**Matching a required elastic constant C33 within crystals that contain silver**

Among 15 crystals that contain silver, I looked for one with an elastic constant C33 of 357.19 GPa to within 8.00 GPa, running PBEsol in VASP on one candidate after the other.

Here is the volume per atom of each candidate, taken from earlier calculations:

| candidate | structure | volume per atom (Å³) |
|---|---|---|
| GaAgHg2S4 | I-42m | 23.154 |
| Ag2F | CdI2 type | 14.325 |
| Cs2AgAsCl6 | P4/mmm | 27.491 |
| InAgGe2O6 | R-3 | 13.678 |
| Mg2InAgSe4 | I-42m | 26.700 |
| AgBiTe2 | R-3m | 28.126 |
| ScAgO2 | P6_3/mmc | 13.577 |
| Ca3Ag3As2P | P-62m | 20.150 |
| AgAu2N | P4/mmm | 18.975 |
| CuAgPt2 | P4/mmm | 14.570 |
| Rb2AgI3 | P-3m1 | 39.216 |
| Ca3Ag3BiP2 | P-6 | 21.191 |
| Ag3SCl | R3 | 20.451 |
| TiAlAg | P6_3/mmc | 16.143 |
| CuAgCl2 | P4/mmm | 18.199 |

Among crystals that contain silver, a larger volume per atom has mostly gone with a lower elastic constant C33 in earlier results, so the next candidate is chosen accordingly.

I started with TiAlAg and got an elastic constant C33 of 176.37 GPa. The last result lies below the target. Going to a smaller volume per atom, the choice is InAgGe2O6 with 13.678 Å³, giving 93.58 GPa. This run on InAgGe2O6 did not follow the expected trend, so the volume per atom is not the only thing that counts. The search continues. Since the value falls short, a candidate with a smaller volume per atom comes next. That is ScAgO2 (13.577 Å³), which gives 355.30 GPa. With this result inside the tolerance, the search is complete after three runs.